**Search over biaxial strain in the (0001) plane for a target maximum atomic spin moment of CoIr (NiAs type)**

This search looks for the biaxial strain in the (0001) plane that gives CoIr (NiAs type) a maximum atomic spin moment of 1.69 μB ± 0.01 μB. The runs are made with PBE in SIESTA. Runs are possible only at 0, +1.2, +2.4 and +3.6 %.

A first calculation at 0 % yields 1.60 μB. The first run used an end setting. Its result is too low. So the remaining candidates all lie on one side. The run at +2.4 % comes next. It yields 1.69 μB. This lies within the tolerance. The search ends after two runs.